Finding the biaxial strain in the (0001) plane that gives MgGeN2 (P3m1) the wanted band gap

I want to find the biaxial strain in the (0001) plane at which MgGeN2 (P3m1) has a band gap of 0.487 eV, to within 0.020 eV. The runs use LDA in CP2K. For reference, the settings that can be run are -2.25, -1.5, -0.75 and 0 %. Values in between cannot be computed directly.

Starting at 0 %, the calculation gives 0.375 eV. The starting point was the extreme setting, and the value it produced was too low. Because no setting lies further out, the remaining candidates are all on one side. Running -1.5 % gives 0.522 eV. The results at -1.5 % and 0 % bracket the target. A run at -0.75 %, between the two, gives 0.444 eV. No setting reaches the target of 0.487 eV within the tolerance. The neighbouring settings -1.5 % and -0.75 % give results on either side of it, but neither is close enough. The closest is -1.5 %, with 0.522 eV. A straight line between the two results reaches the target at about -1.16 %.